This part records a search among 9 crystals of space group P4/nmm for a band gap of 0.355 eV, within 0.060 eV. Each candidate was calculated on its own with revPBE in FLEUR. Before these calculations, the crystal structures were relaxed with PBE. The mean atomic mass of each candidate was already known. I list it below.

\begin{tabular}{lr}
\hline
candidate & mean atomic mass (u) \\
\hline
SrAgOF & 57.62 \\
BaZnNF & 58.93 \\
BaZnAsF & 74.16 \\
CaClF & 31.51 \\
TaNb & 136.93 \\
CuBiSeO & 91.87 \\
BaZnPF & 63.17 \\
BaZnSbF & 85.87 \\
FeAgAs & 79.55 \\
\hline
\end{tabular}

Earlier results show that, among crystals of space group P4/nmm, a higher mean atomic mass mostly goes with a smaller band gap. This guided which candidate I tried next.

I calculated SrAgOF first. The result was 0.430 eV.

Since the result was too high, the next candidate needed a higher mean atomic mass. I chose BaZnNF, with 58.93 u, and got 1.619 eV.

Here BaZnNF went the wrong way, contrary to the rule of thumb. Clearly more than the mean atomic mass matters, and I went on from there. To bring the value down, I turned to a crystal with a higher mean atomic mass. That was FeAgAs, at 79.55 u, which gave 0.000 eV.

A linear estimate from the last two results points to a mean atomic mass of about 75.03 u. Among those left, BaZnAsF with 74.16 u comes closest, and its result was 0.334 eV.

This crystal is the one I was looking for, so the search ends here.